## Search among crystals of space group P4mm that contain nitrogen for a given elastic constant C12

Target elastic constant C12: 354.38 GPa, within 6.00 GPa. Candidates: 12 crystals of space group P4mm that contain nitrogen. Calculated one by one, PET-OMat-S, UPET.

Earlier calculations give the volume per atom of each candidate. They are listed below.

| candidate | volume per atom (Å³) |
|---|---|
| NbCr2WN2 | 11.041 |
| Ta2CrWN2 | 11.917 |
| TiTaNb2N4 | 10.677 |
| Hf2TaNbCN3 | 11.478 |
| TiNbCr2N2 | 10.944 |
| Hf2WMoN4 | 10.916 |
| TaNbW2CN3 | 10.655 |
| Nb2W2CN | 13.013 |
| TaCr2WN2 | 11.004 |
| ZrHf2MoN4 | 11.482 |
| VCr2WN2 | 10.261 |
| TiNb5CN5 | 10.946 |

Among crystals of space group P4mm that contain nitrogen, earlier results link a larger volume per atom to a lower elastic constant C12 in most cases. The choice follows this.

Run 1 is Nb2W2CN. Its elastic constant C12 comes out at 198.32 GPa. This is below the target, so a crystal with a smaller volume per atom is next: Hf2WMoN4, with 10.916 Å³. It gives 274.97 GPa. Too low a result points to a smaller volume per atom, and TaNbW2CN3, at 10.655 Å³, is calculated next, yielding 353.33 GPa. So this crystal meets the target of 354.38 GPa. Search finished after three runs.